This search finds the biaxial strain in the (001) plane that brings the net spin moment per atom of Mn2AsP (Pmn2_1) to 0.84 μB, with a tolerance of 0.01 μB. All runs were done with PBE in SIESTA 5.4.2. Before these calculations, all structures had been relaxed with PBEsol. For this question, the choice is limited to -3, -1.5, 0, +1.5 and +3 %, since those are the only settings at which runs are possible.

Run 1 is at 0 % and yields 0.76 μB. This falls short of the target, but the direction of change is not yet known. A run at -1.5 % gives 0.73 μB.

A linear estimate from the last two runs puts the target near +4.0 %. We run at +3 %, the closest available setting, and get 0.84 μB. That meets the target within the tolerance, which ends the search after three runs.